### Which biaxial strain in the plane normal to [001] brings the shortest interatomic distance of Cs2AgBiBr6 (Fm-3m) to a set value

Using PBE in the unnamed plane-wave code, we calculate the shortest interatomic distance of Cs2AgBiBr6 (Fm-3m) at several values of the biaxial strain in the plane normal to [001] until it reaches 2.81 Å, within 0.01 Å. Calculations are available only at 0, +0.75, +1.5, +2.25 and +3 %, so the answer has to be chosen from among these settings.

The search opens with a run at 0 %, which gives 2.85 Å.

We started at one end of the available settings, and the value there is too high. Only the settings on the opposite side can help, so the next run uses +1.5 % and yields 2.78 Å.

On a straight line through the last two points, the target lies at about +0.86 %. The closest setting we can use is +0.75 %, and there the result is 2.81 Å.

The result agrees with 2.81 Å to within the tolerance, and no further runs are needed.